This search sought the biaxial strain in the (0001) plane giving Ca2AuBrO2 (R-3m) a maximum zone-centre phonon frequency without LO shift of 608.75 cm⁻¹, within 0.50 cm⁻¹. All runs used r2SCAN with the unnamed plane-wave code. Runs were possible only at -4.5, -3, -1.5 and 0 %.

Run 1 was made at −1.5 % and gave 605.59 cm⁻¹. One run below the target left the direction open, so the next was made at −3 %. It gave 608.83 cm⁻¹. This was within the tolerance, and the search for 608.75 cm⁻¹ ended after two runs.